Tuning the maximum zone-centre phonon frequency without LO shift of Mg2PCl (R3m) by biaxial strain in the (0001) plane

The question here is at which biaxial strain in the (0001) plane the maximum zone-centre phonon frequency without LO shift of Mg2PCl (R3m) comes within 2.0 cm⁻¹ of 393.4 cm⁻¹. I answered it with MACE-MPA-0 calculations in MACE 0.3.16. My runs can be set up at -2.4, -1.2, 0, +1.2 and +2.4 % and nowhere else.

A first calculation at +1.2 % gives 370.8 cm⁻¹.

This is below the target. To learn which way to go, I made a second run at +2.4 % and obtained 366.4 cm⁻¹.

That moved away from the target, so the next run was on the other side, at -1.2 %. The result is 393.5 cm⁻¹.

I accepted this value, since it lies within the tolerance, and made no further runs.

From an interpolation between the runs, I estimate that exactly 393.4 cm⁻¹ is reached near -1.19 %.